This part asks at which pressure the volume per atom of Y2CdS4 (spinel) comes to 25.220 Å³, with a tolerance of 0.030 Å³. To answer this, calculations were run with r2SCAN in the unnamed plane-wave code. It should be kept in mind that runs are possible only at 0, 0.5, 1 and 1.5 GPa.

The first run, at 0 GPa, gives 25.419 Å³. Because pressure lowers the volume per atom, and the value at this point is too high, it makes sense to move to 1 GPa. This run gave 25.062 Å³.

Following a straight line through the last two points, the target should be reached at about 0.56 GPa. At 0.5 GPa, the closest setting available, the result is 25.239 Å³. The result is within the tolerance, so the search is complete after three runs.